The target is a mean nearest-neighbour distance of 2.187 Å for BaTa2PbO6 (P4/mmm), within 0.003 Å. The setting to vary is biaxial strain in the (001) plane. Each run uses PBEsol in VASP. The settings at which a calculation may be performed are restricted to -2, -1, 0, +1 and +2 %.

Start at 0 %. The result is 2.196 Å. So far the result was too high. It is known that stretching a crystal usually moves its atoms apart. That pointed to -2 % as the next setting. The run gave 2.165 Å. A linear estimate from the last two runs points to about -0.6 %. The run at -1 % is the nearest possible. Its value is 2.180 Å. Result: no setting fits. The neighbours -1 % and 0 % straddle the target of 2.187 Å. Both miss it by more than the tolerance. The closer value is 2.180 Å, for -1 %. A straight line between the two results reaches the target at about -0.6 %.